Task: among 12 crystals of space group P3m1 that contain sulfur, locate one whose band gap lies within 0.06 eV of 2.71 eV. Each candidate gets its own G0W0@LDA calculation in ABINIT. We take structures that were relaxed beforehand with PBEsol, not with the method of these calculations.

Known beforehand for all candidates, the mean atomic mass is:

| candidate | mean atomic mass (u) |
|---|---|
| ScCuS2 | 43.16 |
| Mg2TeS | 52.07 |
| Zn3SeS2 | 56.54 |
| CdZnS2 | 60.48 |
| Zn2BeSeS2 | 47.14 |
| ZnCdHgS3 | 79.09 |
| BaHfS3 | 82.40 |
| MgPbSeS | 85.63 |
| HgPbSeS | 129.71 |
| BaZrS3 | 64.95 |
| ZnCdSeS | 72.21 |
| ZnCd2SeS2 | 72.22 |

The choice follows a trend from earlier results: in crystals of space group P3m1 that contain sulfur, the mean atomic mass and band gap mostly move in opposite directions, so a higher mean atomic mass points to a smaller band gap.

Starting candidate HgPbSeS. Result: 0.58 eV. Since the value is too low, we try BaZrS3, which has a lower mean atomic mass (64.95 u). Result: 2.23 eV. The linear estimate from the last two results points to a mean atomic mass near 46.11 u. The closest remaining candidate is Zn2BeSeS2, at 47.14 u. Result: 2.90 eV. From the last two results, a straight line places the target at a mean atomic mass of about 52.19 u. Mg2TeS, with 52.07 u, lies closest and yields 2.60 eV. The search stops here after four runs. The results so far and the search rule put the wanted mean atomic mass between 47.14 u and 52.07 u, but none of the untried candidates falls in that range. The closest result is 2.60 eV for Mg2TeS.